### Searching crystals that contain niobium for a wanted density of states near the Fermi level

Let's search 10 crystals that contain niobium for one whose density of states near the Fermi level comes to 0.239 states/eV per atom, within 0.020 states/eV per atom, calculating one candidate at a time with LDA in VASP. Here is the mean nearest-neighbour distance for every candidate, taken from earlier calculations:

| candidate | structure | mean nearest-neighbour distance (Å) |
|---|---|---|
| NbAl6Co | C2/m | 2.608 |
| NbN | WC type | 2.205 |
| SrNbTeO2 | P4/mmm | 2.373 |
| HfNbN2 | P-3m1 | 2.191 |
| TiNb2NiCu6 | P4mm | 2.470 |
| Ta2Nb2SiC3 | R3m | 2.244 |
| TaNb2P3 | Immm | 2.474 |
| BaSrNb2O6 | Fm-3m | 2.178 |
| Hf3Nb2C5 | R-3m | 2.251 |
| NbMoSi4 | Cmmm | 2.632 |

Because earlier results for crystals that contain niobium show a larger mean nearest-neighbour distance mostly paired with a higher density of states near the Fermi level, the mean nearest-neighbour distance guides which candidate to try.

1. First up is SrNbTeO2, at 0.404 states/eV per atom.
2. That is too high, so a crystal with a smaller mean nearest-neighbour distance comes next: Ta2Nb2SiC3, with a mean nearest-neighbour distance of 2.244 Å. It gives 0.525 states/eV per atom.
3. That didn't go as expected. With Ta2Nb2SiC3 we landed further from the target, so clearly the mean nearest-neighbour distance isn't all that matters. With the value too high, the next candidate is BaSrNb2O6, with a smaller mean nearest-neighbour distance (2.178 Å). It yields 0.239 states/eV per atom.

Here we have it: this crystal is the one we wanted.